TiGa5Cu2 (I4/mmm) and the biaxial strain in the (001) plane needed for a target volume per atom

At which biaxial strain in the (001) plane does the volume per atom of TiGa5Cu2 (I4/mmm) reach 14.103 Å³, within 0.001 Å³? Calculations with PET-OMAD-S in UPET answer this. Each candidate setting must come from this list: -1, -0.5, 0, +0.5 and +1 %.

Starting at 0 %, we get 14.144 Å³.

The current value is too high. It is known that stretching a crystal usually gives it more volume, so the search shifts to -1 % and finds 14.103 Å³.

This one is within the tolerance, and the search finishes.